**Adjusting biaxial strain in the (110) plane in Si (diamond) until the density matches the target**

Question for this entry: at which biaxial strain in the (110) plane does the density of Si (diamond) come to 2.35 g/cm³ (within 0.01 g/cm³)? I answer it with PBEsol runs in GPAW 26.7.0. My runs have to be done at one of -1, 0, +1 and +2 %.

The first run, at 0 %, gives 2.32 g/cm³.

The current value is too low, and stretching a crystal usually lowers its density. That points me to -1 %, which came out at 2.35 g/cm³.

This is within tolerance, so the search ends after two runs.